# Screening of films with (11-20) faces that contain antimony by ionisation energy

Among 12 films with (11-20) faces that contain antimony, a crystal with an ionisation energy of 5.445 eV is sought, within a tolerance of 0.050 eV. Each candidate is calculated in turn, with PBE0@PBE in GPAW 26.7.0. Structural relaxation was carried out separately, with PBE, before the present calculations. The candidates and their band gap, as obtained in earlier calculations, are as follows.

| candidate | crystal structure | film | band gap (eV) |
|---|---|---|---|
| Al2SbP(11-20) | R3m | 4.1 Å | 3.2 |
| BiSb(11-20) | R3m | 6.7 Å | 1.1 |
| Al8SbAs4P2N(11-20) | – | 8 Å, N at the surface | 2.6 |
| BaSb2O6(11-20) | P-31m | 10.8 Å | 4.6 |
| K2Sn2SbAs(11-20) | P3m1 | 6.5 Å | 1.4 |
| Al2GaSb3(11-20) | P3m1 | 4.4 Å | 2.6 |
| Al2InSb3(11-20) | P3m1 | 9.0 Å | 2.0 |
| Al4SbAs2P(11-20) | – | 8 Å, Sb at the surface | 2.2 |
| Al2SbAs(11-20) | R3m | 4.2 Å | 3.0 |
| Al5Ga5Sb4As6(11-20) | – | 10 Å, Sb at the surface | 1.6 |
| GaAlSb2(11-20) | P3m1 | 8.8 Å | 2.1 |
| InAlSb2(11-20) | R3m | 6.8 Å | 1.3 |

Previous results for films with (11-20) faces that contain antimony point to a common tendency, namely that a larger band gap mostly accompanies a higher ionisation energy. This informs the choice.

First, InAlSb2(11-20) was calculated, giving 5.385 eV. As the value is too low, the search moved to a larger band gap, choosing K2Sn2SbAs(11-20) (1.4 eV). The calculation gave 3.875 eV. Against expectation, K2Sn2SbAs(11-20) gave a result further from the target. The band gap does not account for everything, and the search goes on. As the value is too low, the search moved to a larger band gap, choosing Al8SbAs4P2N(11-20) (2.6 eV). The calculation gave 5.962 eV. The straight line through the two latest results met the target at a band gap of about 2.3 eV, and Al4SbAs2P(11-20), at 2.2 eV, was the nearest candidate left. It gave 5.862 eV. Too high. Following the rule of thumb, Al2InSb3(11-20) was chosen next for its smaller band gap of 2.0 eV, and it gave 5.439 eV. The result matches the target of 5.445 eV, so this is the crystal that was looked for. The search took five runs.